Crystals that contain sulfur: matching a target shear modulus

Among 12 crystals that contain sulfur, one with a shear modulus of 22 GPa is sought. The tolerance is 1 GPa. Candidates are calculated one after the other with PET-OMat-S+D3(BJ) in UPET. Earlier calculations give the formation energy of each candidate. The table lists them.

| candidate | structure | formation energy (eV/atom) |
|---|---|---|
| CdS | wurtzite | −0.6850 |
| ScInB2S6 | R-3 | −0.8629 |
| Sn5Se7S3 | Cm | −0.4228 |
| Ga2In2TeSeS2 | P31m | −0.4606 |
| GaIn3Se2S2 | Pm | −0.5501 |
| ZrHf2Se2S4 | P3m1 | −1.5777 |
| Cd3Hg3Te4S2 | Pm | −0.2550 |
| PtSnSe2S2 | C2/m | −0.4180 |
| In6TeSe3S2 | Cm | −0.4871 |
| Hf2Sn2Se5S3 | Cm | −0.9524 |
| Bi4Sb4Te3Se3S6 | Pm | −0.2833 |
| ZnCd3SeS3 | R3m | −0.6791 |

Earlier results for crystals that contain sulfur show a trend. Those with a higher formation energy mostly have a lower shear modulus. This guides the choice. The rule applies only to crystals that contain sulfur. Ga2In2TeSeS2 is calculated first. Its shear modulus is 14 GPa. The result is below the target. So a crystal with a lower formation energy comes next: Hf2Sn2Se5S3, at −0.9524 eV/atom. It yields 21 GPa. It matches the target of 22 GPa. The search stops after two runs.